## Searching crystals that contain cobalt for a wanted density

We looked for a crystal among 10 crystals that contain cobalt whose density is 4.97 g/cm³, within 0.20 g/cm³, calculating one candidate at a time using PBEsol in the unnamed code.

The candidates are listed below together with their mean atomic mass, which was already available.

```
candidate        structure  mean atomic mass (u)
Al4CoNiRu2          I4/mmm                    53
CoSi2             fluorite                    38
CdCoO2              P4/nmm                    51
TiAl4Co               Amm2                    36
Al2Co         antifluorite                    38
LaCoO3                R-3c                    49
CoW              CsCl type                   121
Co2Ni2RuSi10           R3m                    41
Nd2CoO4             I4/mmm                    59
AlCoCuRu              P4mm                    63
```

The choice is guided by earlier results for crystals that contain cobalt. In these, crystals with a higher mean atomic mass mostly also have a higher density. First in line is Al4CoNiRu2. Its density is 7.15 g/cm³. Since the value is too high, the next candidate should have a lower mean atomic mass. That is TiAl4Co, at 36 u, and it yields 4.19 g/cm³. A straight line through the last two results puts the target at a mean atomic mass of about 40 u. Of the crystals left, Co2Ni2RuSi10 comes nearest (41 u), and it gives 5.22 g/cm³. The result lies above the target. We therefore moved to a lower mean atomic mass and tried CoSi2 (38 u), which gives 5.10 g/cm³. That settles it. This crystal is the one looked for, after four runs in total.